Calculations with SevenNet-0 in SevenNet 0.13.0 were used to find the biaxial strain in the (0001) plane at which FeNi (R-3m) has a density of 8.348 g/cm³, within 0.010 g/cm³. Runs can be performed at 0, +0.5, +1 and +1.5 %, and at no other setting.

The initial run at +1 % resulted in 8.328 g/cm³.

So far the result is too low. It is known that stretching a crystal usually lowers its density. The search therefore moves to 0 %. There the value is 8.437 g/cm³.

The target lies between the results at 0 % and +1 %, so the next run was at +0.5 %, between them. It gave 8.382 g/cm³.

The search ends without a suitable setting. The neighbouring settings +0.5 % and +1 % bracket the target of 8.348 g/cm³. Both results lie outside the tolerance. The nearer result is 8.328 g/cm³, obtained at +1 %. Linear interpolation places the target at about +0.81 %.

The runs described in this section are listed below in the order of execution.

```
strain (%)  density (g/cm³)
1                     8.328
0                     8.437
0.5                   8.382
```